At which thickness of a film with (110) faces does In2PN (Pmc2_1) have a mean nearest-neighbour distance of 2.227 Å, within 0.003 Å? The calculations below, done with SevenNet-l3i5 in SevenNet, answer this. We can only run the calculations at 6.6, 10, 13.3 and 16.6 Å.

The first run, at 13.3 Å, gives 2.245 Å. Too high. One point does not tell which way to move, so the next run is at 6.6 Å and gives 2.200 Å. With the target between the results at 6.6 Å and 13.3 Å, the next setting is 10 Å, giving 2.229 Å. This lies within the tolerance of the target, which ends the search.